**Selecting from crystals of space group Cm a crystal with a wanted transverse speed of sound**

Problem: 12 crystals of space group Cm are candidates for a transverse speed of sound of 4.0 km/s, within 0.1 km/s. We calculate them one by one with PET-OMat-S in UPET 0.3.1.

From earlier calculations, the candidates have the following values of mean nearest-neighbour distance.

```
candidate      mean nearest-neighbour distance (Å)
Ge3Sn                                         2.54
ScAl2GaIn2N6                                  1.99
Al6Co2Ni3Cu                                   2.47
MgZnPb2Te4                                    2.83
Ta2W4C3N3                                     2.20
Al2Ga3Sb3P2                                   2.49
Li4Al2Ga4GeSn                                 2.66
AlGa6SbAs6                                    2.50
Zr2Ti3MoN6                                    2.13
NiPt3W                                        2.68
ZnCd2HgSe4                                    2.59
Nb4C4N                                        2.17
```

For crystals of space group Cm, earlier results show that those with a larger mean nearest-neighbour distance mostly have a lower transverse speed of sound, so the choice follows mean nearest-neighbour distance.

The first candidate is NiPt3W, with a transverse speed of sound of 2.3 km/s. Since the value is too low, Ta2W4C3N3 follows, its mean nearest-neighbour distance being smaller at 2.20 Å. It yields 4.0 km/s. Its value matches 4.0 km/s within the tolerance, so this is the crystal looked for.